# Ir (fcc) with the shear strain between [110] and [001] varied to match a required mean nearest-neighbour distance

We wanted to find the shear strain between [110] and [001] at which the mean nearest-neighbour distance of Ir (fcc) came to 2.7453 Å, within 0.0020 Å, and answered this with optB88-vdW calculations in SIESTA 5.4.2. Calculations were limited to the settings 0, +1.5, +3 and +4.5 %.

Starting at +4.5 %, we found 2.7023 Å. With the first run at the end of the available range and its result too low, every remaining candidate lay on one side. We took +1.5 % next and obtained 2.7313 Å. The linear estimate from the last two runs was about +0.1 %. The closest setting available was 0 %, and it gave 2.7459 Å. This was within the tolerance of the target, and the search ended after three runs.